### Search over biaxial strain in the (001) plane for a target minimum optical phonon frequency of Sn7C (P-43m)

The question is which biaxial strain in the (001) plane brings the minimum optical phonon frequency of Sn7C (P-43m) to 27 cm⁻¹ within 1 cm⁻¹. It is answered by runs with PBE in the unnamed plane-wave code. The available settings are limited to -4.5, -3, -1.5 and 0 %.

The first run is at 0 % and gives 37 cm⁻¹. At the extreme setting of the first run, the value is too high. This leaves settings on one side only. The search moves to -1.5 %. It gives 36 cm⁻¹.

The result is still short of the target, though it moved the right way. The next run, at -3 %, gives 32 cm⁻¹. A straight line through the last two runs reaches the target near -4.9 %. The nearest available setting is -4.5 %, which gives 27 cm⁻¹. This lies within the tolerance. The search ends after four runs.